At which strain along [100] under uniaxial stress does the mean nearest-neighbour distance of Ga5As3P2 (I-4m2) come to 2.4419 Å, within 0.0003 Å? This is determined with PBE in VASP 6.6.1. Calculations are available for -1, -0.5, 0, +0.5 and +1 % only.

The first calculation, at 0 %, results in 2.4398 Å. So far the value is too low. +0.5 % is tried next, since stretching a crystal usually moves its atoms apart. It gives 2.4409 Å. A straight line through the last two runs reaches the target at about +0.95 %. The nearest available setting, +1 %, gives 2.4417 Å. The target of 2.4419 Å is met within the tolerance, and the search is stopped.